Searching among crystals that contain aluminium for a chosen effective hole mass

This study searches among 10 crystals that contain aluminium for one with an effective hole mass of 0.492 mₑ, to within 0.070 mₑ, calculating candidates one by one with PBE in GPAW. All crystals were first relaxed with PBEsol, and the calculations were then performed on the relaxed structures. The table below gives the minimum direct gap of each candidate, taken from earlier calculations.

| candidate | minimum direct gap (eV) |
|---|---|
| Al2In3SbAs4 (Cm) | 0.337 |
| Al4GaAs5 (I-4) | 1.655 |
| Al2Ga3As5 (Imm2) | 1.062 |
| Al2Ga2Bi2S9 (Pbam) | 1.279 |
| Al4GeO8 (C2/m) | 4.021 |
| AlGa2AsP2 (Cm) | 1.691 |
| AlP (wurtzite) | 2.415 |
| Al2GaSb3 (I-4m2) | 0.766 |
| AlAgAs2P2 (C2) | 1.250 |
| LaYAl2O6 (Fm-3m) | 3.152 |

Previous work on crystals that contain aluminium indicates that a larger minimum direct gap usually accompanies a larger effective hole mass. This relation helps decide which candidate to try next.

1. For Al2GaSb3, the first candidate, the result is 0.129 mₑ.
2. The result lies below the target, so the next choice is Al2Ga3As5, with a larger minimum direct gap of 1.062 eV. This gives 0.149 mₑ.
3. As the result falls short of the target, we turn to a crystal with a larger minimum direct gap, namely Al2Ga2Bi2S9 (1.279 eV), which yields 1.940 mₑ.
4. Since the last result is too high, AlAgAs2P2 is chosen next for its smaller minimum direct gap of 1.250 eV. The calculation gives 0.553 mₑ.

This crystal is therefore the one that was looked for, and the search ends here.